We ask at which biaxial strain in the (001) plane the volume per atom of CaSe (rock salt) reaches 24.9 Å³ within 0.1 Å³, and answer this with PET-MAD-S 1.6 calculations in UPET. We compute this quantity only at -3, -2, -1 and 0 %.

We start at 0 % and obtain 26.2 Å³. The value so far is too high. Since stretching a crystal usually gives it more volume, the next run uses -2 %, which gives 25.4 Å³. From a linear estimate, the target lies at about -3.2 %. The nearest setting we can use is -3 %, and it yields 25.0 Å³. The result meets the tolerance, and no further runs are needed.